This search determines the share of Ti replaced by Ta that brings the linear thermal expansion coefficient at 300 K of TiB2 (P6/mmm) to 5.9 ×10⁻⁶/K (tolerance 0.1 ×10⁻⁶/K). Each run is a PET-OMAD-S calculation in UPET. Runs are available only at 0, 33.3, 66.7 and 100 %.

At 100 %, the starting point, the result is 8.1 ×10⁻⁶/K. With the first run at an end of the range and its result too high, the remaining candidates lie on one side. 33.3 % is run next and gives 6.1 ×10⁻⁶/K. The last step went the right way but not far enough, so the next run is at 0 %. It gives 5.6 ×10⁻⁶/K. No setting meets the target. The neighbours 0 % and 33.3 % bracket 5.9 ×10⁻⁶/K without either falling within the tolerance. 33.3 % comes closest, at 6.1 ×10⁻⁶/K, and linear interpolation places the target near 20 %.